Locating a target electron affinity within films with (001) faces

The question is which of 14 films with (001) faces has an electron affinity equal to 6.49 eV to within 0.20 eV. Candidates are calculated one after another with PBE, using VASP 6.6.1. Table: mean nearest-neighbour distance of each candidate, taken from earlier calculations.

| candidate | crystal structure | film | mean nearest-neighbour distance (Å) |
|---|---|---|---|
| NaGdO2(001) | I4_1/amd | 5.3 Å | 2.28 |
| Al4GeO8(001) | C2/m | 22.9 Å | 1.81 |
| KSbS2(001) | C2/c | 14.8 Å | 2.64 |
| BaO2(001) | I4/mmm | 10.4 Å | 1.90 |
| ScGaO3(001) | C2/m | 17.6 Å | 1.90 |
| GeO2(001) | P4_2/mnm | 7.3 Å | 1.85 |
| MgTa2O6(001) | P4_2/mnm | 4.6 Å | 1.88 |
| NbAlO4(001) | C2/m | 18.7 Å | 1.87 |
| SrLaI4(001) | C2/c | 12.4 Å | 3.28 |
| TaAlO4(001) | P2/c | 7.4 Å | 1.88 |
| TiGe2O6(001) | C2 | 5.9 Å | 1.71 |
| CaSe(001) | rock salt | 5.9 Å | 2.93 |
| Ba2SnO4(001) | I4/mmm | 6.7 Å | 2.31 |
| ZnBi2O6(001) | P4_2/mnm | 19.9 Å | 2.10 |

For films with (001) faces, earlier results indicate that mean nearest-neighbour distance and electron affinity mostly move in opposite directions: a larger mean nearest-neighbour distance goes with a smaller electron affinity. This relation is used to select candidates.

Starting with CaSe(001), the calculation yields an electron affinity of 2.47 eV. The value is too low. GeO2(001), with its smaller mean nearest-neighbour distance of 1.85 Å, is calculated next and yields 6.60 eV. The value lies within the tolerance around the target of 6.49 eV, so this crystal is the one sought.